### Tuning the strain normal to the plane of KTaCu2Se4 (Ama2) by changing the biaxial strain in the (010) plane

In this example we wanted to know at which biaxial strain in the (010) plane the strain normal to the plane of KTaCu2Se4 (Ama2) reached 0.8 %, within 0.2 %. We answered this with r2SCAN calculations in VASP. We restricted ourselves to -2, -1, +1 and +2 %, because no calculations could be carried out at any other setting.

The first run, at −2 %, gave 1.7 %. At this point the value was too high. We knew that a crystal that is stretched in a plane usually gets thinner across it, so we chose +1 % as the next setting, on the side that this pointed to. It gave −0.7 %. We drew a straight line through the last two results. It crossed the target at about −0.9 %, so we ran the nearest available setting, −1 %, and got 0.8 %. This result was within the tolerance. At −1 %, the value was 0.8 %, close enough to 0.8 %, after three runs.